The target is a basal-plane Drude plasma energy of 6.59 eV for Be (hcp), to within 0.01 eV. The setting varied is pressure, and each run uses r2SCAN+rVV10 in VASP. The data cover the settings 0, 4, 8, 12 and 16 GPa and no others.

The first run, at 0 GPa, gives 6.39 eV. Too low a value at the very first setting, which lies at one end of the range, leaves settings on one side only. Of these, 8 GPa is tried next and gives 6.50 eV.

Drawing a straight line through the two latest results puts the target near 14.5 GPa. At 16 GPa, the nearest setting, the result is 6.59 eV. Here the result is close enough to 6.59 eV to fall within the tolerance, which ends the search.

For reference, the runs appear here in the order in which they were made.

| pressure (GPa) | basal-plane Drude plasma energy (eV) |
|---|---|
| 0 | 6.39 |
| 8 | 6.50 |
| 16 | 6.59 |